The aim was to find which of 11 crystals of two elements had a shear modulus of 51 GPa, within 6 GPa. The shear modulus was calculated with r2SCAN+D3(BJ)-ATM in the unnamed code for one candidate at a time.

The following table records the mean nearest-neighbour distance of the candidates, taken from calculations made earlier.

| candidate | mean nearest-neighbour distance (Å) |
|---|---|
| SiSn (Pmm2) | 2.5536 |
| ZnCl2 (R-3m) | 2.4564 |
| RuSe2 (P6_3/mmc) | 2.4882 |
| InP (zinc blende) | 2.5484 |
| Al2O3 (R-3c) | 1.8523 |
| AlP (wurtzite) | 2.3624 |
| InSe (rock salt) | 2.9171 |
| CdCl2 (R-3m) | 2.6410 |
| TaC (P6_3/mmc) | 2.1274 |
| SiSn (rock salt) | 2.7952 |
| ZrC (rock salt) | 2.3504 |

Among crystals of two elements, a larger mean nearest-neighbour distance had been found mostly to go with a lower shear modulus in earlier results. The search made use of this trend.

1. For InSe, the first candidate, the calculated shear modulus was 15 GPa.
2. Being too low, the result led to the choice of CdCl2, a crystal with a smaller mean nearest-neighbour distance of 2.6410 Å, which yielded 11 GPa.
3. Contrary to the rule of thumb, the calculation for CdCl2 led away from the target. The mean nearest-neighbour distance was therefore not a complete guide. Being too low, the result led to the choice of ZnCl2, a crystal with a smaller mean nearest-neighbour distance of 2.4564 Å, which yielded 13 GPa.
4. As the value fell short of the target, the next candidate was ZrC, whose mean nearest-neighbour distance was smaller at 2.3504 Å. The result was 174 GPa.
5. To lower the result, a candidate with a larger mean nearest-neighbour distance was selected, namely AlP (2.3624 Å). It gave 50 GPa.

This crystal matched the target of 51 GPa, and the search ended after five runs.